To find which of 12 crystals of space group Pmma reached a density of 21.8 g/cm³, within 0.6 g/cm³, candidates were calculated singly with AM05 in VASP.

The table gives the mean atomic mass of each candidate, known in advance.

```
candidate  mean atomic mass (u)
Si5Ge                        36
AgHgSCl                      94
GeSn                         96
PtMo                        146
HfSnO4                       60
AgHgSI                      117
MgAl                         26
SiGe                         50
TiPd                         77
IrW                         188
RhW                         143
RhIrW2                      166
```

Among crystals of space group Pmma, a higher mean atomic mass had mostly gone together with a higher density in earlier results. The search made use of this.

The search began with TiPd, which gave 8.5 g/cm³. The value was too low, pointing to a higher mean atomic mass. The next candidate, IrW with 188 u, gave 21.5 g/cm³. That was close enough to 21.8 g/cm³, so this crystal was the one the search had been looking for. It took two runs.